Among 10 crystals that contain zirconium, one with a mean nearest-neighbour distance of 1.996 Å, within 0.030 Å, was sought. Candidates were calculated one after another with r2SCAN in VASP 6.6.1. For all candidates, the mean atomic mass was known beforehand:

| candidate | structure | mean atomic mass (u) |
|---|---|---|
| ZrSnPb2O6 | Pm | 72.03 |
| Zr2Hf3N5 | C2/m | 78.80 |
| BaSrZrTiO6 | Pmm2 | 46.00 |
| ZrH | P4_2/mmc | 46.12 |
| NaLaZrHfO6 | I-4 | 52.76 |
| ZrGa2 | Cmmm | 76.89 |
| ZrPdSi | Pnma | 75.24 |
| ZrPdF6 | R-3 | 38.95 |
| ZrSi3O8 | C2/m | 25.29 |
| ZrAg | CsCl type | 99.55 |

For crystals that contain zirconium, earlier results indicated that the mean nearest-neighbour distance was mostly larger when the mean atomic mass was higher. Candidates were picked on that basis. For Zr2Hf3N5, the first candidate, the result was 2.244 Å. Above target, so the search moved to a lower mean atomic mass: NaLaZrHfO6 (52.76 u) gave 2.163 Å. Since the value exceeded the target, ZrPdF6 was chosen for its lower mean atomic mass of 38.95 u. Its result was 2.037 Å. The result lay above the target. The next candidate, ZrSi3O8, had a lower mean atomic mass (25.29 u) and gave 1.805 Å. Search outcome: no match after four runs. Expected mean atomic mass of the wanted crystal, from the data and the search rule: 25.29 u to 38.95 u. Untried candidates in that range: none. Closest result: ZrPdF6, 2.037 Å.